## Search over biaxial strain in the (001) plane for a target minimum direct gap of MgSiN2 (I-42d)

Target: a minimum direct gap of 4.27 eV (within 0.01 eV) for MgSiN2 (I-42d). The biaxial strain in the (001) plane is varied and each setting is calculated with r2SCAN+D4 in VASP. Calculations are available only at -3.6, -2.4, -1.2 and 0 %.

A first calculation at -3.6 % yields 4.48 eV. Because the first run, at the end of the range, gave too high a value, all remaining candidates lie on one side. The next is -2.4 %, with a result of 4.39 eV. The last two results, joined by a straight line, point to about -0.8 %. At -1.2 %, the nearest setting, the result is 4.32 eV. By linear estimate from the last two runs, the target lies near -0.3 %. The run at 0 %, the closest setting available, gives 4.27 eV. The result lies within the tolerance, and the search stops here.